Which pressure puts the density of GePb3S4 (P4/mmm) where we want it

We want the pressure at which GePb3S4 (P4/mmm) has a density of 7.21 g/cm³, give or take 0.02 g/cm³. The runs below use LDA in SIESTA. For this one, runs can be done at 0, 1, 2 and 3 GPa and nowhere in between.

The run at 0 GPa is the starting point, and it yields 7.09 g/cm³. At this point the result is too low. The physics helps here: pressure raises the density. So 1 GPa is the sensible next step, and it returns 7.20 g/cm³. The result is within the tolerance around the target, which ends the search after two runs.